**Which of the crystals that contain nitrogen has the wanted density**

Problem: which of 12 crystals that contain nitrogen has a density of 5.1 g/cm³, within 0.3 g/cm³? I calculate the density with PET-MAD-S 1.6 in UPET, one candidate at a time. The mean atomic mass of each candidate is already known and listed below.

```
candidate          mean atomic mass (u)
ScIn3N4 (P-43m)                      56
Ba2NF (P-3m1)                        77
Zr2AlN (P6_3/mmc)                    56
ZrTaCN (P4/mmm)                      75
Y3Al2BN6 (P3m1)                      35
Ti4C3N (R-3m)                        30
VWN2 (P-6m2)                         66
AlN (WC type)                        20
Cr4Mo4CN7 (P3m1)                     44
Sc3AlN4 (C2/m)                       27
InAlN2 (I-42d)                       42
TiVMo2N4 (P-6m2)                     43
```

Earlier results for crystals that contain nitrogen show that those with a higher mean atomic mass mostly have a higher density. I use this to choose the next candidate.

First I calculate Zr2AlN: 5.6 g/cm³. The value is too high, so the next candidate is Cr4Mo4CN7, with a lower mean atomic mass of 44 u. It yields 8.0 g/cm³. The value for Cr4Mo4CN7 moved the wrong way. The mean atomic mass is clearly not the only thing that counts, and I continue. To bring the value down I need a lower mean atomic mass, so I calculate AlN (20 u) and find 4.0 g/cm³. Linear estimate: a mean atomic mass of about 27 u. Among the remaining crystals Sc3AlN4 is closest, with 27 u, and I find 4.3 g/cm³. A linear estimate from the last two results gives a mean atomic mass of about 46 u. The closest remaining candidate is TiVMo2N4 (43 u), which yields 7.5 g/cm³. I draw a straight line through the last two results. It meets the target at a mean atomic mass near 31 u, so I take Ti4C3N, with 30 u, and get 5.0 g/cm³. This crystal meets the requirement, and the search ends.